# Finding the biaxial strain in the (001) plane that sets the minimum direct gap of Si4SnC5 (Imm2)

This search looks for the biaxial strain in the (001) plane at which Si4SnC5 (Imm2) has a minimum direct gap of 1.949 eV, within 0.007 eV. Each run uses GFN1-xTB in tblite 0.8.0. Runs are available only at -4.5, -3, -1.5 and 0 %.

Run one is at 0 % and gives 1.868 eV.

The starting setting was the most extreme one available. Its value fell short of the target. Settings on the far side do not exist, so the search moved the other way. With -3 %, the value is 1.952 eV.

This meets the target. At -3 %, the value is 1.952 eV.